The target is a band gap of 1.04 eV for CdAgPO4 (Cmcm), with a tolerance of 0.01 eV. The setting varied is the biaxial strain in the (001) plane. Each run uses PBE in SIESTA. The set of possible settings was limited to -1.5, -1, -0.5 and 0 %.

Run one is at -1.5 %, with a result of 1.07 eV. Since the first setting lies at one end of the range, a result that is too high leaves only one side open. The search moves to -0.5 %. This run gives 1.01 eV. Fitting a straight line to the last two runs points to about -1.00 %. We take -1 % as the nearest option. The result is 1.04 eV. This value meets the target of 1.04 eV within the tolerance. The search is complete.